**Screening crystals that contain lanthanum for a chosen formation energy**

I searched 12 crystals that contain lanthanum for one with a formation energy of −0.747 eV/atom, allowing 0.100 eV/atom either way. The formation energy of each candidate came from a separate PBEsol calculation in VASP 6.6.1.

The table below gives the mean atomic mass of each candidate, which was known in advance.

\begin{tabular}{lr}
\hline
candidate & mean atomic mass (u) \\
\hline
La2Ti3MnO10 (I-4m2) & 39.8 \\
La2AlFeO6 (R-3m) & 45.7 \\
La2AlGaO6 (P4/mbm) & 47.1 \\
La3AgAu3Sn4 (Cm) & 144.6 \\
La5Pb3Cl (P6\_3/mcm) & 150.2 \\
LaY5Al2O12 (Cm) & 41.5 \\
La2Hg (I4/mmm) & 159.5 \\
LaN (P6\_3/mmc) & 76.5 \\
LaYAl2O6 (R32) & 37.8 \\
La2MnNiS6 (Fm-3m) & 58.4 \\
LiLaCdAs2 (Pmmm) & 81.6 \\
La2ZnNiO6 (R-3) & 49.8 \\
\hline
\end{tabular}

A helpful pattern from earlier work on crystals that contain lanthanum is that those with a higher mean atomic mass mostly have a higher formation energy. We can use that to decide which candidate to try. The first candidate is La2ZnNiO6, and its formation energy comes out at −2.380 eV/atom. That is too low, so the next candidate should have a higher mean atomic mass: La3AgAu3Sn4, with a mean atomic mass of 144.6 u. It gives −0.757 eV/atom. This crystal is the answer, since its result is within the tolerance of the target.